Among 12 films that contain silicon, which one has a surface energy of 1.85 J/m², to within 0.06 J/m²? Each candidate is calculated in turn with PBEsol, using SIESTA. Earlier calculations have already provided the mean nearest-neighbour distance for all the candidates, which are listed here.

| candidate | crystal structure | film | mean nearest-neighbour distance (Å) |
|---|---|---|---|
| Si3N4(0001) | P6_3/m | 7.3 Å | 1.691 |
| BaSi2(11-20) | CdI2 type | 4.1 Å | 2.672 |
| CaNi2Si2(100) | I4/mmm | 7.9 Å | 2.382 |
| TiSiO4(100) | Cmmm | 9.4 Å | 1.784 |
| ZrTiSi2(100) | Pmn2_1 | 7.4 Å | 2.497 |
| Ba2Si(111) | antifluorite | 13.9 Å | 3.398 |
| SrCdSi3(100) | I4mm | 7.0 Å | 2.652 |
| Sr2Si(010) | Pnma | 10.3 Å | 3.098 |
| TiSi2(001) | Cmcm | 5.4 Å | 2.493 |
| Si3C(11-20) | R3m | 6.8 Å | 2.000 |
| TiNiSi2(100) | Pmn2_1 | 3.8 Å | 2.362 |
| AlCo2Si2(0001) | P-3m1 | 13.9 Å | 2.304 |

To guide the choice, we rely on earlier results for films that contain silicon: where the mean nearest-neighbour distance is larger, the surface energy is mostly lower.

We start with CaNi2Si2(100). Its surface energy is calculated to be 1.71 J/m².

The result is below the target, so we move to a crystal with a smaller mean nearest-neighbour distance. We choose AlCo2Si2(0001) (2.304 Å), which gives 1.95 J/m².

The result is above the target, so we move to a crystal with a larger mean nearest-neighbour distance. We choose TiNiSi2(100) (2.362 Å), which gives 1.83 J/m².

This is the crystal we were looking for, so the search stops here.